Target: an ionisation energy of 5.578 eV ± 0.010 eV for GaP (zinc blende). Setting varied: thickness of a film with (110) faces. Method: PBE+D3(BJ), run in GPAW 26.7.0. The accessible settings are limited to 3.8, 5.8, 7.7 and 9.6 Å.

First run: 9.6 Å, giving 5.332 eV. The value from the first run, taken at an end of the range, is too low. This leaves the settings on one side only, and 5.8 Å comes next, giving 5.375 eV.

The step helped but did not reach the target. A run further on, at 3.8 Å, yields 5.580 eV. The target 5.578 eV is met within the tolerance, and the search ends.